### Solution: choosing the biaxial strain in the (100) plane that gives Ca2WTeO8 (I-4) its wanted density

Problem: at which biaxial strain in the (100) plane does the density of Ca2WTeO8 (I-4) reach 5.55 g/cm³, within 0.01 g/cm³? Calculations with r2SCAN in VASP answer this. Results can be obtained for -3, -2, -1 and 0 %, and for no other settings.

A first calculation at -3 % yields 5.67 g/cm³. Known from physics: stretching a crystal usually lowers its density. With the current value too high, the search moves to -2 % and obtains 5.61 g/cm³.

Drawing a straight line through the last two results puts the target at about -1.0 %, so -1 % is run next and gives 5.55 g/cm³. Since this lies within the tolerance of the target value, no further runs are needed.